## Minimum direct gap of BaS (rock salt) as a function of thickness of a film with (001) faces

Below, the thickness of a film with (001) faces is varied for BaS (rock salt) until its minimum direct gap lies within 0.006 eV of 2.428 eV. The calculations were done in GPAW with r2SCAN. Calculations are available only at the following settings: 9.6, 12.9, 16.1 and 19.3 Å.

A first calculation at 19.3 Å yields 2.406 eV. With the first run at the edge of the range and its value too low, there is just one direction left. We continue with 12.9 Å and obtain 2.468 eV.

Since the results at 12.9 Å and 19.3 Å bracket the target, we try 16.1 Å, which lies between them, and get 2.428 eV. This meets the target within the tolerance. In total the search took three runs.